### The minimum direct gap across crystals that contain iodine and the search for a chosen value

Among 10 crystals that contain iodine, the search is for a crystal with a minimum direct gap of 1.51 eV, within 0.04 eV, and the candidates are taken one by one and calculated with PBE+D3(BJ) using SIESTA 5.4.2.

As a starting point, the table below collects the formation energy of each candidate, as obtained in earlier calculations.

```
candidate	formation energy (eV/atom)
RbLuAsI (R3m)	-1.350
CsSnI2Cl (Pmmm)	-1.482
LuTlPI (R3m)	-1.079
RbK5I6 (C2/m)	-1.919
CuAgIBr (R3m)	-0.309
SbSI (P2_1/m)	-0.578
BiSbI6 (R3)	-0.856
SbSI (Pnma)	-0.620
BiSbSe2I2 (P2_1/m)	-0.569
Bi2S2ICl (Pmn2_1)	-0.900
```

For crystals that contain iodine, earlier results indicate that a higher formation energy mostly comes with a smaller minimum direct gap. This relation is used to direct the search. The first crystal calculated is Bi2S2ICl, which gives 1.85 eV. Because the value exceeds the target, SbSI (Pnma) is tried next, since its formation energy of −0.620 eV/atom is higher. It returns 1.61 eV. The last two results, joined by a straight line, point to a formation energy of about −0.503 eV/atom. The search therefore continues with BiSbSe2I2, whose formation energy of −0.569 eV/atom is the closest among those left, and obtains 1.35 eV. Because the value is below the target, SbSI (P2_1/m) is tried next, since its formation energy of −0.578 eV/atom is lower. It returns 1.48 eV. It follows that this is the crystal being looked for, found after four runs.